Biaxial strain in the (001) plane required for a target mean nearest-neighbour distance in W2MoSi6 (C222)

For W2MoSi6 (C222), the biaxial strain in the (001) plane is sought at which the mean nearest-neighbour distance equals 2.564 Å to within 0.001 Å. The runs are done with PBE in VASP. The available settings are limited to 0, +0.8, +1.6 and +2.4 %.

The run at 0 % comes first and gives 2.572 Å. The starting setting lay at the limit of the range, and its value exceeded the target. All remaining candidates lay on one side of it. +1.6 % was tried next and gave 2.564 Å. This lies within the tolerance of the target, so the search ends.